Which strain along [110] under uniaxial stress gives ZnS (zinc blende) the wanted band gap

To find the strain along [110] under uniaxial stress at which the band gap of ZnS (zinc blende) is 2.02 eV, within 0.01 eV, I ran a series of calculations with LDA in GPAW 26.7.0. Bear in mind that the calculations can be set up at 0, +1, +2 and +3 % and at no other settings.

My starting point was 0 %, and the result there was 2.16 eV. With the first run at the very end of the range and its value too high, there was just one direction left to go. +1 % came next and gave 2.11 eV. A straight line through the last two runs reaches the target at about +2.8 %, and the nearest setting available is +3 %, which gave 2.02 eV. Since this lies within the tolerance, the search was complete after three runs.